## Screening films that contain aluminium by ionisation energy

Goal: an ionisation energy of 5.8 eV, within 0.1 eV, among 14 films that contain aluminium. The ionisation energy comes from r2SCAN+D3(BJ) calculations in VASP 6.6.1, one candidate at a time. Before these calculations, all structures were relaxed with r2SCAN.

The following table shows the band gap of the candidates, as obtained in earlier calculations.

<table>
<tr><th>candidate</th><th>crystal structure</th><th>film</th><th>band gap (eV)</th></tr>
<tr><td>AlInSbP(11-20)</td><td>R3m</td><td>8.5 Å</td><td>1.395</td></tr>
<tr><td>AlGaSbAs(11-20)</td><td>R3m</td><td>4.2 Å</td><td>1.805</td></tr>
<tr><td>AlN(10-10)</td><td>wurtzite</td><td>8.1 Å</td><td>3.069</td></tr>
<tr><td>AlIn2P3(010)</td><td>Cc</td><td>3.5 Å</td><td>2.556</td></tr>
<tr><td>Al2InSb3(100)</td><td>Imm2</td><td>8.9 Å</td><td>1.071</td></tr>
<tr><td>Al2GaSb2As(100)</td><td>Imm2</td><td>4.3 Å</td><td>1.809</td></tr>
<tr><td>Al3SbPN(010)</td><td>Cm</td><td>7.3 Å</td><td>1.429</td></tr>
<tr><td>AlIn2Sb2As(010)</td><td>Imm2</td><td>19.8 Å</td><td>0.679</td></tr>
<tr><td>AlGa2As3(11-20)</td><td>P3m1</td><td>10.0 Å</td><td>1.091</td></tr>
<tr><td>Al2SbP(11-20)</td><td>P3m1</td><td>18.4 Å</td><td>0.998</td></tr>
<tr><td>Al3GaIn2As3P3(010)</td><td>Cm</td><td>18.2 Å</td><td>1.451</td></tr>
<tr><td>Al5SbAs3P(010)</td><td>Cm</td><td>8.1 Å</td><td>1.488</td></tr>
<tr><td>AlInP2(100)</td><td>P-4m2</td><td>18.0 Å</td><td>1.384</td></tr>
<tr><td>AlAs(110)</td><td>zinc blende</td><td>14.1 Å</td><td>1.220</td></tr>
</table>

Among films that contain aluminium, the band gap and the ionisation energy have mostly risen together in earlier results: where the band gap is larger, the ionisation energy is usually higher. The search uses this as a guide. First candidate: Al2GaSb2As(100), with an ionisation energy of 5.4 eV. The result is below the target. I turn to a crystal with a larger band gap, AlIn2P3(010) (2.556 eV), which gives 5.7 eV. The search is complete after two runs, since this crystal is the one that was looked for.